Which of 12 crystals that contain potassium has a band gap of 2.7 eV, within 0.1 eV? We answer this by calculating one candidate at a time with PBEsol in VASP.

Each candidate is listed below with its mean atomic mass, which is known in advance.

| candidate | structure | mean atomic mass (u) |
|---|---|---|
| K3NaCr2O8 | P-3m1 | 26.59 |
| CsKSnCl6 | P4_2/mmc | 55.94 |
| KAs2 | cubic Laves | 62.98 |
| KHF2 | I4/mcm | 19.53 |
| RbKPtCl6 | F-43m | 59.15 |
| KGeAsO | R3m | 50.66 |
| K3BaSe2I | P4/mmm | 77.07 |
| KNaSb2O6 | R3 | 40.16 |
| KSnI2Br | Amm2 | 98.30 |
| KZr2BiO6 | P4/mmm | 52.65 |
| KScI2N2 | P4/mbm | 60.98 |
| K3LiO2 | Pn-3m | 26.04 |

For crystals that contain potassium, earlier results indicate that the band gap is mostly smaller when the mean atomic mass is higher. The next candidate is chosen with this in mind.

We start with K3NaCr2O8 and obtain a band gap of 3.0 eV.

That is too high, so a crystal with a higher mean atomic mass is next: KGeAsO, with a mean atomic mass of 50.66 u. It gives 0.5 eV.

We are below the target and go to a lower mean atomic mass: the calculation for KNaSb2O6, with a mean atomic mass of 40.16 u, yields 2.7 eV.

The search is complete: this is the crystal we were after, found after three runs.